# Setting the static permittivity of ZrHfO4 (P-4m2) through the strain along [001] under uniaxial stress

The aim here is to find the strain along [001] under uniaxial stress that gives ZrHfO4 (P-4m2) a static permittivity of 63.5 within 1.0. All calculations were done with PBEsol in VASP. Only 0, +0.8, +1.6 and +2.4 % can be used as settings.

I started at 0 %, which gives 55.3. The value from the first run, taken at an end of the range, was too low. The settings left to try all lie on the same side of it. Of these, +1.6 % is next, with a result of 66.1. Since the results at 0 % and +1.6 % bracket the target, the next run was at +0.8 %, between the two. It yields 60.4. The neighbouring settings +0.8 % and +1.6 % give results on either side of the target of 63.5, and no setting between them is available. Neither result lies within the tolerance. The closest is +1.6 %, with 66.1, and a straight line through both results meets the target near +1.24 %.